## Tuning the density of InCuBr4 (C2/m) by biaxial strain in the (100) plane

Using r2SCAN+D3(BJ) in GPAW 26.7.0, I searched for the biaxial strain in the (100) plane at which InCuBr4 (C2/m) has a density of 5.239 g/cm³, within 0.020 g/cm³. I can only run the calculation at the following settings: -2.4, -1.2, 0, +1.2 and +2.4 %.

My first run was at 0 %, and the result is 5.158 g/cm³. So far the value is too low. Since stretching a crystal usually lowers its density, I moved to -1.2 %, which gives 5.240 g/cm³.

I accepted this value, since it lies within the tolerance, and made no further runs. Between the runs, an interpolation puts exactly 5.239 g/cm³ at about -1.19 %.